### A crystal with a prescribed density from among crystals that contain oxygen

Which of 11 crystals that contain oxygen reaches a density of 4.8 g/cm³, within 0.1 g/cm³? To answer this, I computed the density of one candidate at a time with PBE in CP2K. The mean atomic mass of each candidate is already known and is listed in the table below.

| candidate | structure | mean atomic mass (u) |
|---|---|---|
| BaZrGe2O7 | Imma | 44 |
| BaSrZr2O6 | I-42m | 50 |
| KYCuO3 | Imm2 | 40 |
| SiGe3O8 | C2/m | 31 |
| Li2CO3 | C2/m | 12 |
| TaFePb2O6 | Pmm2 | 75 |
| ScTaSi2O8 | I-4m2 | 34 |
| CaMoSnO6 | P312 | 39 |
| Ca2TiSnO6 | I4/m | 34 |
| BaCaSn2O6 | Fm-3m | 51 |
| ZrTiPb2O6 | Imm2 | 65 |

Among crystals that contain oxygen, a higher mean atomic mass has in earlier calculations mostly gone together with a higher density, and I relied on this to choose the next candidate. The search opened with CaMoSnO6, which yielded 4.6 g/cm³. Since the result is below the target, the next candidate was KYCuO3, with a higher mean atomic mass of 40 u. This gave 4.8 g/cm³. With this result inside the tolerance, I identified this crystal as the one sought.